Screening of crystals of space group R-3m for a target maximum zone-centre phonon frequency without LO shift

One of 11 crystals of space group R-3m is to be identified whose maximum zone-centre phonon frequency without LO shift comes to 605.88 cm⁻¹, within 30.00 cm⁻¹. The candidates are calculated in turn with PBEsol in SIESTA. Earlier calculations provide the volume per atom for all candidates. These values are collected below.

<table>
<tr><th>candidate</th><th>volume per atom (Å³)</th></tr>
<tr><td>YScN2</td><td>12.77</td></tr>
<tr><td>MgZrBi2</td><td>27.22</td></tr>
<tr><td>Ag</td><td>16.91</td></tr>
<tr><td>Li4BrCl3</td><td>17.41</td></tr>
<tr><td>CdGeN2</td><td>16.10</td></tr>
<tr><td>NaInS2</td><td>21.09</td></tr>
<tr><td>AgHF2</td><td>14.10</td></tr>
<tr><td>RbLuTe2</td><td>34.88</td></tr>
<tr><td>Sn2SeS</td><td>25.49</td></tr>
<tr><td>KICl2</td><td>31.02</td></tr>
<tr><td>NaYS2</td><td>22.15</td></tr>
</table>

In earlier results for crystals of space group R-3m, the volume per atom and the maximum zone-centre phonon frequency without LO shift mostly move in opposite directions, a larger volume per atom corresponding to a lower maximum zone-centre phonon frequency without LO shift. This trend directs the search.

The first candidate is NaYS2, whose maximum zone-centre phonon frequency without LO shift comes out as 275.83 cm⁻¹. Too low a result calls for a smaller volume per atom. The candidate Ag, at 16.91 Å³, gives 160.45 cm⁻¹. Against the expected tendency, Ag lies further from the target than the previous candidate. The volume per atom is thus not the only factor, and the search goes on. Since the value is too low, the search moves to a smaller volume per atom and takes YScN2 (12.77 Å³), which yields 589.70 cm⁻¹. The crystal sought has thereby been found, after three runs in total.